Calculations with PBE in SIESTA 5.4.2 are used to determine the biaxial strain in the (001) plane at which the minimum direct gap of ScBN2 (Cm) equals 0.84 eV, within 0.02 eV. Runs can be performed at -2, -1, 0, +1 and +2 %, and at no other setting.

The search starts at 0 %, with a result of 1.07 eV. The value is too high. One run does not indicate the direction, so a second run follows at +2 %, giving 1.23 eV. A straight line through the last two runs reaches the target at about -2.9 %. The nearest available setting is -2 %, which gives 0.85 eV. The result agrees with the target of 0.84 eV within the tolerance, so no further runs were made.